The aim is a mean nearest-neighbour distance of 2.258 Å for Si3P4 (P6_3/m), within 0.006 Å. The share of Si replaced by Ge required is searched for with PBE in GPAW 26.7.0. No settings other than 0, 33.3, 66.7, 83.3 and 100 % were considered in the runs.

The search is started at 83.3 %, which gives 2.342 Å. This is too high, and the direction of the required change is not known from one run, so a second run is made at 100 %. It gives 2.375 Å. From the last two runs, a straight line suggests about 41 %. The closest setting available is 33.3 %, which yields 2.278 Å. Since the last step fell short, the setting is moved further in the same direction, to 0 %. This yields 2.258 Å. The target of 2.258 Å is met within the tolerance, and the search is stopped.

The table below gives every run in the order performed.

```
share replaced (%)  mean nearest-neighbour distance (Å)
83.3                                              2.342
100                                               2.375
33.3                                              2.278
0                                                 2.258
```